Among 11 films with (11-20) faces, I look for a surface energy of 1.45 J/m² within 0.10 J/m². Each candidate is calculated in turn with PET-OMAD-S in UPET. I start from the mean nearest-neighbour distance values of the candidates, known from earlier calculations and collected in the following table.

| candidate | crystal structure | film | mean nearest-neighbour distance (Å) |
|---|---|---|---|
| YSc(11-20) | WC type | 10.3 Å | 3.2311 |
| CaPbS2(11-20) | R-3m | 8.1 Å | 2.7194 |
| Zn2CdHgS4(11-20) | P3m1 | 9.8 Å | 2.3388 |
| HfWN2(11-20) | P-6m2 | 3.7 Å | 2.0282 |
| GaBSb2(11-20) | R3m | 6.1 Å | 2.2293 |
| B3SbP2(11-20) | P3m1 | 8.5 Å | 1.9697 |
| CrMo3C2N2(11-20) | P-6m2 | 5.6 Å | 2.0012 |
| Al2Ga3As5(11-20) | R3m | 8.1 Å | 2.4384 |
| Zn4HgTe2Se3(11-20) | R3m | 4.2 Å | 2.4505 |
| TiB2(11-20) | P6/mmm | 6.0 Å | 1.9083 |
| NaBiS2(11-20) | R-3m | 16.3 Å | 2.6916 |

Among films with (11-20) faces, a larger mean nearest-neighbour distance has mostly gone with a lower surface energy in earlier results, and I rely on this to choose among the candidates.

1. I start with CaPbS2(11-20), whose surface energy comes out as 0.61 J/m².
2. The value lies below the target, so I select Al2Ga3As5(11-20), with a smaller mean nearest-neighbour distance of 2.4384 Å. I find 0.69 J/m².
3. Too low. A crystal with a smaller mean nearest-neighbour distance comes next, namely GaBSb2(11-20) at 2.2293 Å, which gives 0.46 J/m².
4. The result for GaBSb2(11-20) moved away from the target, against the rule of thumb, so the mean nearest-neighbour distance is not all that matters. Since the value is too low, the next candidate should have a smaller mean nearest-neighbour distance. I take B3SbP2(11-20) (1.9697 Å), which yields 1.39 J/m².

This crystal is the one sought, as its value is close enough to 1.45 J/m² to meet the tolerance.